For CdS (zinc blende), we search for the thickness of a film with (110) faces that brings the ionisation energy to 5.978 eV, allowing a deviation of 0.002 eV. All runs use PBE in GPAW 26.7.0. Only the following settings are available for runs: 6.2, 10.4, 14.5 and 18.7 Å.

We begin at 6.2 Å and obtain 5.893 eV.

An initial calculation at the limit of the range gave a value below the target. Only settings in one direction are therefore left, and 14.5 Å follows with 5.977 eV.

The value falls within the tolerance, so no further runs are needed. In all, the search took two runs.